The aim is to find the pressure at which the density of Na6CS (Pmmm) reaches 1.53 g/cm³, within 0.01 g/cm³. This is determined by calculations with PET-MAD-S 1.6 in UPET 0.3.1. Results may be obtained at 0, 1.5, 3 and 4.5 GPa, but not at intermediate or other settings.

Starting at 4.5 GPa, the calculation gives 1.68 g/cm³.

At this stage the result was too high. It is known that pressure raises the density. Accordingly, the search moved to 3 GPa, where the calculated value was 1.61 g/cm³.

A linear estimate from the last two runs places the target near 1.3 GPa. The closest available setting is 1.5 GPa, which gives 1.53 g/cm³.

This meets the target: at 1.5 GPa the value is 1.53 g/cm³, after three runs.